The task: find the strain along [110] under uniaxial stress that gives AlCuTe2 (I-42d) a transverse strain of -0.357 %, within 0.070 %. We use SevenNet-l3i5 in SevenNet. Only the settings -2.4, -1.2, +1.2 and +2.4 % are available for a run, and the search stays within them.

We start at -2.4 % and obtain 0.738 %.

The current result is too high. Since a crystal that is stretched in one direction usually shrinks across it, the next run moves to -1.2 %, which gives 0.366 %.

The last two runs, joined by a straight line, point to about +1.1 %. At +1.2 %, the nearest available setting, we find -0.358 %.

The result falls within the tolerance, which completes the search.